Calculations with PET-MAD-S 1.6 in UPET are used to find, among 12 crystals of space group P3m1, a crystal whose volume per atom equals 24.766 Å³ to within 0.800 Å³. Only one candidate is calculated at a time.

The mean atomic mass of each candidate is already known and is listed in the following table.

```
candidate   mean atomic mass (u)
CdPb2SeS2                 111.65
TiWCN                      64.43
Si4Ge2SnC3                 41.23
SrHfS3                     72.46
Si3SnO8                    27.58
MgZnS2                     38.45
Zn2TeSe                    84.33
Al6PN5                     21.91
CdHgTeSe                  129.89
Si2Sn                      58.29
CdSiSb2                    96.00
ZrHf2C2N                   81.04
```

Candidates were chosen with reference to earlier results for crystals of space group P3m1, which show that a higher mean atomic mass mostly goes with a larger volume per atom.

For Si3SnO8, the first candidate, the volume per atom is calculated to be 19.340 Å³. This result is too low, so a crystal with a higher mean atomic mass is taken next: Si2Sn, with a mean atomic mass of 58.29 u. It gives 24.791 Å³. This crystal is thus the one sought, and no further candidates were calculated. In total, two runs were made.